At which biaxial strain in the (10-10) plane does the density of MgTe (wurtzite) reach 3.72 g/cm³, within 0.01 g/cm³? This was determined by PBEsol calculations in VASP. Runs can be carried out at 0, +1.5, +3 and +4.5 % and at no other settings.

The value obtained at 0 %, the starting point, is 3.78 g/cm³. The result up to this point is too high. Given that stretching a crystal usually lowers its density, the setting +3 % is taken next, and it gives 3.67 g/cm³. A straight line through the last two runs reaches the target at about +1.6 %. The nearest available setting, +1.5 %, gives 3.72 g/cm³. The result is within the tolerance, so no further runs are needed. The search required three runs in total.

For reference, the runs are summarised below in the order of their execution.

```
strain (%)	density (g/cm³)
0	3.78
3	3.67
1.5	3.72
```